To find a crystal with a formation energy of -0.97 eV/atom (tolerance 0.07 eV/atom) among 12 crystals that contain magnesium, we calculated candidates individually with PBE in Quantum ESPRESSO.

As a starting point, the following table gives the volume per atom of each candidate from earlier calculations.

| candidate | volume per atom (Å³) |
|---|---|
| MgHgSe2 (R3m) | 28.774 |
| MgAu2SiO4 (P-3m1) | 13.809 |
| MgGeN2 (P3m1) | 12.323 |
| MgSiP2 (Pna2_1) | 21.310 |
| MgCdSeS (P3m1) | 26.469 |
| MgCu2SiSe4 (P-3m1) | 23.188 |
| Mg3Hg3As2P (P-6) | 21.688 |
| Mg2Zn2CdO5 (Cm) | 13.061 |
| MgZnO2 (P4/mmm) | 9.905 |
| LaMgGe (I4_1md) | 26.071 |
| MgNiF4 (Cmmm) | 11.477 |
| MgZn4S5 (R3m) | 20.687 |

For crystals that contain magnesium, earlier results indicate that the formation energy is mostly higher where the volume per atom is larger. This served as a guide in the search.

The first candidate, MgSiP2, gives a formation energy of -0.44 eV/atom.

With the value above the target, we turned to MgAu2SiO4, whose volume per atom is smaller at 13.809 Å³, giving -1.22 eV/atom.

Being too low, the value calls for a larger volume per atom. For MgZn4S5, with 20.687 Å³, the result is -0.93 eV/atom.

No other candidates were needed, because this crystal meets the target of -0.97 eV/atom within the tolerance.